A series of rVV10 calculations in the unnamed code was undertaken to establish the biaxial strain in the (0001) plane at which the mean nearest-neighbour distance of GeSb2Te3Se (R3m) lies within 0.0008 Å of 2.9618 Å. The runs are restricted to -1.5, -1, -0.5 and 0 %, and no other settings are available.

The initial run was made at -1.5 % and produced 2.9559 Å.

It is established that stretching a crystal usually moves its atoms apart. Given that the value so far is too low, the next setting to examine is -1 %, and its result is 2.9615 Å.

The tolerance is met, and the search is accordingly closed.